Using GPAW with PBE, I looked for the pressure at which the mean nearest-neighbour distance of Tl3BiF6 (Fm-3m) came to 2.5107 Å, allowing a deviation of 0.0020 Å. Runs were possible at 0, 0.5, 1 and 2 GPa and at no other settings.

At 0 GPa, the first result was 2.5457 Å. The result so far was too high, and pressure usually brings the atoms closer together. That pointed to 0.5 GPa as the next setting, which gave 2.5357 Å. The last two runs, joined by a straight line, pointed to about 1.75 GPa. The closest setting I could use was 2 GPa, and it gave 2.5101 Å. Since that was close enough to 2.5107 Å, no further runs were needed.

For reference, these were all the runs, in the order they were done:

```
pressure (GPa)  mean nearest-neighbour distance (Å)
0                                            2.5457
0.5                                          2.5357
2                                            2.5101
```